We looked for the share of O replaced by Se that brings the lattice parameter a of HfTa3O8 (Pmmm) to 3.319 Å, with a tolerance of 0.030 Å, using PBEsol in the unnamed code. The runs were limited to 0, 37.5, 62.5 and 100 %, so no other settings were available to us.

At 0 %, the result is 2.973 Å. The value from the first run, at the extreme setting, was too low. With only one direction left to go, we moved on to 37.5 %. This run gave 3.203 Å. Drawing a straight line through the last two results puts the target near 56 %, so we ran the closest available setting, 62.5 %, and got 3.334 Å. That is within the tolerance, so the search stops here.